## Finding a crystal with a given Debye temperature among crystals of three elements

To find which of 12 crystals of three elements reaches a Debye temperature of 268 K within 10 K, candidates are calculated in turn with SevenNet-l3i5 in SevenNet. The table below gives the mean nearest-neighbour distance of each candidate, taken from earlier calculations.

| candidate | structure | mean nearest-neighbour distance (Å) |
|---|---|---|
| AlIn3Bi4 | P-43m | 2.88 |
| VWN | R3m | 2.06 |
| ZrTaN2 | P-6 | 2.18 |
| VW4N5 | I4/m | 2.07 |
| LuTaO4 | Pmn2_1 | 1.94 |
| HfTiO2 | P-6 | 2.11 |
| InNi3Sn2 | P6/mmm | 2.63 |
| LaPt2Si2 | I4/mmm | 2.64 |
| ZrTa3Si8 | Amm2 | 2.55 |
| Co4NiGe10 | I4/mmm | 2.43 |
| ZnGe2O5 | Cmcm | 1.88 |
| Al2AsP | R-3m | 2.55 |

Among crystals of three elements, a larger mean nearest-neighbour distance has mostly gone together with a lower Debye temperature in earlier results, and the search uses this as a guide. Starting with LaPt2Si2, we obtain 235 K. The result lies below the target, so the next choice is ZrTa3Si8, with a smaller mean nearest-neighbour distance of 2.55 Å. This gives 373 K. A straight line through the last two results puts the target at a mean nearest-neighbour distance of about 2.62 Å. Of the crystals left, InNi3Sn2 comes nearest (2.63 Å), and it gives 264 K. The result falls within the tolerance, so this crystal is the one sought, found after three runs.